# CdZnS2 (P3m1): thickness of a film with (11-20) faces required for a specified minimum direct gap

The task is to find the thickness of a film with (11-20) faces at which the minimum direct gap of CdZnS2 (P3m1) reaches 2.016 eV, within 0.030 eV. Each run is a PBE+D3 calculation in GPAW. The crystal structures were relaxed beforehand with a different method, PBEsol. The workflow accepts 3.9, 5.9, 7.9 and 9.8 Å as settings and no others.

A first calculation at 5.9 Å gives 2.290 eV. This is too high, and one run does not show which way to go. A second run at 7.9 Å gives 2.183 eV. The result moved toward the target but fell short, so the next run is at 9.8 Å, further on. It gives 2.035 eV. This is within the tolerance of the target, and the search ends after three runs.